Matching a required elastic constant C11 among crystals with the spinel structure

Among 10 crystals with the spinel structure, which one reaches an elastic constant C11 of 201 GPa within 7 GPa? SevenNet-l3i5 calculations in SevenNet test one candidate at a time. The table gives the mean nearest-neighbour distance of the candidates, known from earlier calculations.

| candidate | mean nearest-neighbour distance (Å) |
|---|---|
| Mn2NiSe4 | 2.37 |
| MnGa2O4 | 2.04 |
| Mn2NiTe4 | 2.54 |
| Mn2CdS4 | 2.47 |
| ZnGa2O4 | 2.01 |
| Mg2PbO4 | 2.11 |
| ZnIn2O4 | 2.10 |
| ZnAl2O4 | 1.94 |
| Cr2GeO4 | 2.07 |
| MgAl2Se4 | 2.57 |

The search is guided by a trend seen in earlier results for crystals with the spinel structure: where the mean nearest-neighbour distance is larger, the elastic constant C11 is mostly lower. The first candidate is Mn2CdS4, with an elastic constant C11 of 59 GPa. Too low, so the search moves to a smaller mean nearest-neighbour distance. The choice is Cr2GeO4, with 2.07 Å, which gives 229 GPa. A straight line through the two latest results gives about 2.14 Å for the mean nearest-neighbour distance. The nearest candidate left, Mg2PbO4 at 2.11 Å, gives 139 GPa. By a linear estimate, the target lies at a mean nearest-neighbour distance of about 2.08 Å. The next candidate is ZnIn2O4, nearest at 2.10 Å, with a result of 201 GPa. This crystal meets the target of 201 GPa within the tolerance and is the one that was looked for.